Using PET-MAD-S 1.6 in UPET 0.3.1, we look for the strain along [001] under uniaxial stress that brings the density of RbOs2O6 (Fd-3m) to 7.274 g/cm³, within 0.010 g/cm³. Runs are available at -3, -1.5, 0, +1.5 and +3 % and at no other setting, so the answer must be one of these.

We begin at 0 %, which gives 7.232 g/cm³. The last value is too low, and stretching a crystal usually lowers its density. So we step to -1.5 %, where the calculation returns 7.278 g/cm³. That value lies close enough to the target, 7.274 g/cm³, and we stop after two runs. For exactly 7.274 g/cm³, interpolation between the runs suggests about -1.37 %.